At what biaxial strain in the (100) plane does the density of ZrTiPb2O6 (I4mm) come to 7.98 g/cm³, within 0.02 g/cm³? I answered this with PET-OMAD-S calculations in UPET. Only a fixed set of settings was available for the calculations, namely -2, -1, 0, +1 and +2 %, so the answer has to be one of these.

Starting at 0 % gives a value of 8.10 g/cm³. It is known that stretching a crystal usually lowers its density. As the result up to this point was too high, this pointed towards +1 %, which gave 7.99 g/cm³. The result is within the tolerance of the target, so the search finished after two runs.